**Finding the biaxial strain in the (111) plane that gives FeSi (P2_13) a target mean nearest-neighbour distance**

At what biaxial strain in the (111) plane does the mean nearest-neighbour distance of FeSi (P2_13) come to 2.2557 Å, within 0.0020 Å? To find out, we ran r2SCAN calculations in VASP 6.6.1 at several settings. The calculations can only be carried out at -2, -1, 0, +1 and +2 %, so the answer has to come from among these settings.

The first run, at +2 %, gives 2.2747 Å. Our current value is too high. Physics points the way here: stretching a crystal usually moves its atoms apart. Following that, we moved to +1 % and obtained 2.2655 Å. Drawing a straight line through the last two results puts the target near −0.1 %, so we run at 0 %, the closest setting available, and get 2.2567 Å. This meets the tolerance, and the search is finished.